A search was made for the pressure at which the mean nearest-neighbour distance of Au (fcc) equals 2.9126 Å to within 0.0020 Å, using PBE as implemented in Quantum ESPRESSO. Calculations are available only at 0, 2, 4 and 8 GPa, so the search is confined to these settings.

The search begins at 0 GPa, where the value is 2.9370 Å. Because pressure usually brings the atoms closer together, a result that is too high points to the side of the range where 4 GPa lies, and the run at that setting gave 2.9114 Å.

This is close enough to the target of 2.9126 Å, and the search ended after two runs. Exactly 2.9126 Å would correspond, by interpolation between the runs, to roughly 3.81 GPa.